Goal: a minimum direct gap of 2.101 eV ± 0.007 eV for Li2CdSiO4 (C2/m), by varying the thickness of a film with (100) faces. Calculations: PBE+D3, VASP. Each structure was first relaxed with PBEsol. The search is restricted to the settings 4.8, 9.6, 14.4 and 19.2 Å.

Start at 19.2 Å, which gives 2.010 eV.

With the extreme setting the value is too low, which leaves settings on one side only. 9.6 Å comes next and gives 2.101 eV. The target of 2.101 eV is met within the tolerance, and the search stops here.